This entry tracks a search over biaxial strain in the (0001) plane for SnS2 (P6_3mc). The target is a mean nearest-neighbour distance of 2.615 Å within 0.002 Å, and each run uses rev-vdW-DF2 in VASP 6.6.1. Runs can be done at -1, 0, +1 and +2 % only.

A first run is made at 0 % and gives 2.594 Å.

With the value too low and the fact that stretching a crystal usually moves its atoms apart, +1 % is the next setting to run. It yields 2.604 Å.

From the last two runs, a linear estimate gives roughly +2.1 %. The closest setting that can be run is +2 %, and it yields 2.615 Å.

This meets the tolerance. Search finished.

Every run mentioned above appears in the table below, in run order.

<table>
<tr><th>strain (%)</th><th>mean nearest-neighbour distance (Å)</th></tr>
<tr><td>0</td><td>2.594</td></tr>
<tr><td>1</td><td>2.604</td></tr>
<tr><td>2</td><td>2.615</td></tr>
</table>